A search over the strain along [100] under uniaxial stress for a target volume per atom in Ti3Nb2Ru5 (P2/m)

The aim is a volume per atom of 15.224 Å³ for Ti3Nb2Ru5 (P2/m), within 0.006 Å³, by changing the strain along [100] under uniaxial stress. Each setting was calculated with MACE-MPA-0, using MACE 0.3.16. Since the calculations can only be done at -0.8, 0, +0.8 and +1.6 %, the question really comes down to which of these settings gets closest.

The first run, at 0 %, gives 15.152 Å³. The current result is too low, and stretching a crystal usually gives it more volume. Putting those two together, the next setting to try was +0.8 %. It gave 15.189 Å³. The last two points, joined by a straight line, hit the target at about +1.56 %. The nearest setting to that is +1.6 %, which comes out at 15.227 Å³. That is within the tolerance, so the search stops here.